Which of 11 crystals of space group Pmm2 has a maximum zone-centre phonon frequency without LO shift of 721 cm⁻¹, within 20 cm⁻¹? The maximum zone-centre phonon frequency without LO shift is calculated with PBE in CP2K 2026.2, one candidate at a time. The following values of mean nearest-neighbour distance come from earlier calculations on the candidates.

\begin{tabular}{lr}
\hline
candidate & mean nearest-neighbour distance (Å) \\
\hline
GeSn2Pb & 2.800 \\
Si5GeSn2 & 2.448 \\
GaInSbP & 2.568 \\
CaPbPI & 2.833 \\
Ba2ScTaO6 & 2.167 \\
BaPbPI & 3.010 \\
ZrSbS2 & 2.719 \\
RbYTeO & 2.573 \\
SrPbPI & 2.916 \\
PdIrSi2 & 2.462 \\
HfTiPb2O6 & 2.051 \\
\hline
\end{tabular}

For crystals of space group Pmm2, earlier results link the mean nearest-neighbour distance to the maximum zone-centre phonon frequency without LO shift: where the mean nearest-neighbour distance is larger, the maximum zone-centre phonon frequency without LO shift is mostly lower. The choice of candidates follows this.

First, BaPbPI is calculated: 249 cm⁻¹. This is too low, so a crystal with a smaller mean nearest-neighbour distance is next: Ba2ScTaO6, at 2.167 Å. It gives 720 cm⁻¹. This is the crystal sought. The search took two runs.